Calculations with PBE in VASP are used to find at which biaxial strain in the (001) plane the volume per atom of PdPt2IrSi4 (Pm) comes to 14.874 Å³, within 0.020 Å³. Only the settings -1, 0, +1 and +2 % can be used.

The search begins at 0 %, which gives 15.034 Å³. The last result is too high, and stretching a crystal usually gives it more volume. The next setting is -1 %. It yields 14.869 Å³.

This meets the target. At -1 % the value is 14.869 Å³. The search took two runs. The exact target of 14.874 Å³ lies at about -0.97 %, by interpolation between runs.